The task was to find the biaxial strain in the (0001) plane at which the density of HfSe2 (CdI2 type) reached 7.39 g/cm³, within 0.02 g/cm³. This was answered with calculations using MACE-MPA-0+D3(BJ) in MACE 0.3.16. Runs were limited to 0, +1, +2 and +3 %, and the answer was sought among these settings only.

At +1 %, the first calculation gave 7.66 g/cm³.

Because stretching a crystal usually lowers its density, a value that was too high pointed towards +2 %. The run at +2 % gave 7.52 g/cm³.

A linear estimate from the last two runs put the target at about +2.9 %, so we ran at +3 %, the closest setting available. It gave 7.39 g/cm³.

This was close enough to the target, and we stopped the search at that point.